# Target band gap of AlB3N4 (P-6m2): search over pressure

At which pressure does the band gap of AlB3N4 (P-6m2) reach 1.902 eV, within 0.030 eV? This is determined by calculations with LDA in Quantum ESPRESSO. No settings other than 0, 2, 4 and 6 GPa were considered in the calculations.

A first run is made at 0 GPa. It gives 2.214 eV.

A value that was too high was obtained in the first run, which used one of the two extreme settings. The remaining candidates all lay on one side, and 2 GPa was taken next. The result was 1.908 eV.

The target 1.902 eV is thereby reached within the tolerance, and no further runs were made.